Task: find the biaxial strain in the (11-20) plane at which TiNbVN3 (P3m1) has a mean nearest-neighbour distance of 2.119 Å ± 0.002 Å, using PBE in VASP. The available settings are -1.6, -0.8, 0, +0.8 and +1.6 %, and no others.

Starting point: 0 %, giving 2.134 Å.

So far the result is too high, and stretching a crystal usually moves its atoms apart. The search therefore moves to −0.8 % and obtains 2.120 Å.

The result is close enough to 2.119 Å, and the search ends here.